Which of the crystals of space group P6_3/mmc that contain tungsten has the net spin moment per atom we need

We are looking among 10 crystals of space group P6_3/mmc that contain tungsten for one with a net spin moment per atom of 3.157 μB, to within 0.200 μB. Each candidate is calculated separately with PBE+U in VASP.

The table below lists the volume per atom of each candidate, taken from earlier calculations.

\begin{tabular}{lr}
\hline
candidate & volume per atom (Å³) \\
\hline
Ba3Mn2WO9 & 14.06 \\
Gd9W4Sb & 27.30 \\
Eu9PdW4 & 31.88 \\
Sr3Cr2WO9 & 12.91 \\
Ba3Cr2WO9 & 13.76 \\
Gd9W3MoP & 25.69 \\
Ba3V2WO9 & 14.01 \\
Sr3V2WO9 & 13.23 \\
Sr3Fe2WO9 & 13.11 \\
Ba3Ni2WO9 & 13.64 \\
\hline
\end{tabular}

Earlier results tell us that for crystals of space group P6_3/mmc that contain tungsten, the net spin moment per atom is mostly larger when the volume per atom is larger. That guides the choice here. We begin with Eu9PdW4 and obtain 5.026 μB. Above target, so we go to Gd9W3MoP, whose volume per atom is smaller at 25.69 Å³. Result: 4.955 μB. The result is above the target. We move to a smaller volume per atom and pick Ba3V2WO9 (14.01 Å³), which gives 0.000 μB. To bring the value up we choose a larger volume per atom: Ba3Mn2WO9 has 14.06 Å³ and gives 0.533 μB. No crystal was found in this search. The rule we followed, read together with the values calculated so far, puts the volume per atom of the wanted crystal between 14.06 Å³ and 25.69 Å³. We have no untried candidate in that interval, so the search stops. Of everything computed, Gd9W3MoP came nearest, with 4.955 μB.